### Finding the thickness of a film with (110) faces that gives CdS (zinc blende) the minimum direct gap I want

The question is at which thickness of a film with (110) faces the minimum direct gap of CdS (zinc blende) reaches 1.480 eV, within 0.020 eV, and PBE calculations in GPAW are used to find it. These calculations start from structures that had already been relaxed with PBEsol. Only 6.2, 10.3, 14.4 and 18.6 Å are available as settings for the runs.

The search begins at 6.2 Å, which gives 1.777 eV.

The first run used the setting at the very end of the range, and its result was too high, so the search continued with the settings on the only side left, beginning with 10.3 Å. It gave 1.603 eV.

The direction was right, but the step was too small. Going further, to 14.4 Å, yields 1.477 eV.

That is within the tolerance of the target, so the search stops here.